## Tuning the strain along [010] under uniaxial stress to reach a chosen volume per atom for Li8SiGeO8 (Amm2)

Using rigid-ion Morse in LAMMPS 22 Jul 2025, we searched for the strain along [010] under uniaxial stress at which the volume per atom of Li8SiGeO8 (Amm2) equalled 9.507 Å³ within 0.006 Å³. Calculations were limited to the settings -1.6, -0.8, 0, +0.8 and +1.6 %.

At 0 %, the first calculation gave 9.520 Å³.

The result so far was too high. Since stretching a crystal usually gives it more volume, the next run used -0.8 %, which gave 9.492 Å³. Between -0.8 % and 0 % there were no further settings to try. The target, 9.507 Å³, lay between their results, and both missed it by more than the tolerance. The closest result was 9.520 Å³, from 0 %. A linear interpolation reached the target at about -0.37 %.